This memo records a search among 17 crystals that contain zinc for a formation energy of -0.72 eV/atom within 0.09 eV/atom, calculating one candidate at a time with MACE-MPA-0 in MACE. Mean nearest-neighbour distance for each candidate, from earlier calculations:

| candidate | mean nearest-neighbour distance (Å) |
|---|---|
| Ba3ZnP2S (P4/mmm) | 2.743 |
| La2ZnSnO6 (P4/mmm) | 2.149 |
| ZnIrAs2 (R3m) | 2.398 |
| LiZnSn2 (P-3m1) | 2.751 |
| ZnCd5O6 (Cm) | 2.202 |
| Zn3In (Pmm2) | 2.752 |
| Ti2ZnPd (P4/mmm) | 2.734 |
| Zn6TeSeS4 (R3) | 2.399 |
| Zn2NiTe3 (Imm2) | 2.568 |
| Zn2AlAgTe4 (I-42m) | 2.685 |
| Zn2Cd2Te2SeS (Pmm2) | 2.562 |
| Zn3SnO4 (P3m1) | 2.039 |
| ZnCdCu2O4 (Pm) | 2.001 |
| HfZnCu2Se4 (I-4) | 2.470 |
| LiLa2ZnIn2 (P-6m2) | 3.040 |
| Mg2Zn2SiGeO8 (Cm) | 1.827 |
| YZn2Cu (Heusler) | 2.842 |

Within crystals that contain zinc, earlier results link a larger mean nearest-neighbour distance to a higher formation energy in most cases. The selection relies on this.

LiZnSn2 is calculated first. Its formation energy is -0.07 eV/atom. The result is above the target, so the next candidate has a smaller mean nearest-neighbour distance: HfZnCu2Se4, at 2.470 Å. It gives -0.61 eV/atom. Joining the last two results by a straight line gives a mean nearest-neighbour distance of roughly 2.413 Å for the target. The closest candidate left is Zn6TeSeS4, with 2.399 Å. It gives -0.71 eV/atom. This crystal meets the target of -0.72 eV/atom within tolerance. The search ends after three runs.